The search concerns which of 13 crystals that contain platinum has a product of resistivity and mean free path of 5.106 ×10⁻¹⁶ Ω m² to within 1.000 ×10⁻¹⁶ Ω m². Candidates are evaluated one by one using r2SCAN in the unnamed plane-wave code.

Earlier calculations provide the volume per atom of every candidate, and these values are collected below.

| candidate | volume per atom (Å³) |
|---|---|
| Cu3AgPt2 (P3m1) | 13.9 |
| Al2PtW (P4/mmm) | 14.6 |
| PtRu5 (P-6m2) | 13.8 |
| PtSn2 (Pnnm) | 23.3 |
| PtRhSi (half-Heusler) | 14.8 |
| Pt2W (I4/mmm) | 15.5 |
| PtRu5 (R32) | 13.8 |
| AgPtW2 (Pmm2) | 15.7 |
| Ta2PtRu (I4/mmm) | 15.9 |
| Au2Pt (Immm) | 16.7 |
| AlCu2Pt (Heusler) | 13.1 |
| TiPt3 (Cu3Au type) | 15.1 |
| PtIrWMo (Pmm2) | 15.0 |

The choice of candidates is guided by earlier results for crystals that contain platinum, in which those with a larger volume per atom mostly show a larger product of resistivity and mean free path.

Calculation of the first candidate, Cu3AgPt2, gives 8.728 ×10⁻¹⁶ Ω m². The result lies above the target, and the next candidate is therefore PtRu5 (P-6m2), whose volume per atom is smaller at 13.8 Å³. A value of 5.564 ×10⁻¹⁶ Ω m² is obtained. The target of 5.106 ×10⁻¹⁶ Ω m² is thus met by this crystal, and no further candidates were examined.